# Search for a prescribed effective hole mass among crystals that contain calcium

Using FLEUR MaX-R8.1 with PBE, we screen 10 crystals that contain calcium one by one for an effective hole mass of 0.26 mₑ within 0.04 mₑ. Geometries come from an earlier relaxation with PBEsol. Earlier calculations give the band gap of each candidate:

| candidate | structure | band gap (eV) |
|---|---|---|
| CaTe | rock salt | 1.43 |
| CaMgH4 | I4_1md | 3.17 |
| Ca4Sb2O | I4/mmm | 0.86 |
| CaMg2BiP | P3m1 | 0.64 |
| Ca2SeS | P4/mmm | 2.11 |
| CaMg2BiAs | P3m1 | 0.61 |
| CaIF | P4/nmm | 4.12 |
| BaCaO2 | P-6m2 | 2.67 |
| CaSb2O6 | P-31m | 2.95 |
| CaZnO2 | R-3m | 2.85 |

Earlier results for crystals that contain calcium show that a larger band gap mostly goes with a larger effective hole mass, which guides the choice. For CaMg2BiAs, the first candidate, the effective hole mass is 0.18 mₑ. Since the value lies below the target, we turn to CaMg2BiP, whose band gap is larger at 0.64 eV. It gives 0.21 mₑ. The value is too low. CaTe, with a larger band gap (1.43 eV), gives 0.31 mₑ. From a straight line through the last two points, the target lies at a band gap near 1.04 eV. We calculate Ca4Sb2O (0.86 eV) and obtain 0.26 mₑ. This crystal meets the target of 0.26 mₑ, ending the search after four runs.